# Target maximum zone-centre phonon frequency without LO shift of In3As2P (Pmm2): search over biaxial strain in the (001) plane

Sought: the biaxial strain in the (001) plane at which In3As2P (Pmm2) has a maximum zone-centre phonon frequency without LO shift of 341.9 cm⁻¹, within 0.5 cm⁻¹. Calculated with GFN1-xTB in tblite. The available settings are limited to -2, -1, 0, +1 and +2 %.

Starting at 0 % gives 335.9 cm⁻¹. Too low. With one run the direction is unknown, so a second run is made at −2 %: 341.6 cm⁻¹. That is close enough to the target, so the search stops here.